Picking one of the crystals of two elements by its volume per atom

The search covers 14 crystals of two elements, looking for a volume per atom of 13.6 Å³ within 0.7 Å³. I calculated the volume per atom for one candidate at a time, with r2SCAN+rVV10 in VASP.

Before starting, we already had the mean atomic mass for all candidates, given in the following table.

| candidate | mean atomic mass (u) |
|---|---|
| GaN (P-6m2) | 41.9 |
| HfC (zinc blende) | 95.3 |
| BiO2 (P4_2/mnm) | 80.3 |
| Al2Cu (antifluorite) | 39.2 |
| PtB (P6_3/mmc) | 102.9 |
| LiCl (rock salt) | 21.2 |
| InAg (WC type) | 111.3 |
| IrRu3 (Pmm2) | 123.9 |
| BeTe (P-3m1) | 68.3 |
| YPd3 (Cu3Au type) | 102.0 |
| YPb3 (Cu3Au type) | 177.6 |
| BeO (wurtzite) | 12.5 |
| NiO (P4/nmm) | 37.3 |
| PbTe (Cmcm) | 167.4 |

Earlier results for crystals of two elements show that those with a higher mean atomic mass mostly have a larger volume per atom. That gives a sensible way to choose which candidate to try.

Starting with BeTe, the calculated volume per atom is 23.7 Å³. The result is above the target. I therefore moved to a crystal with a lower mean atomic mass, namely BeO (12.5 u), which gives 6.8 Å³. A linear estimate from the last two runs gives a mean atomic mass of roughly 35.0 u. The nearest crystal still available is NiO (37.3 u), with a result of 10.2 Å³. This is less than the target, which points toward a higher mean atomic mass. GaN, with 41.9 u, gives 13.2 Å³. This is close enough to the target of 13.6 Å³, so the search ends here, after four runs.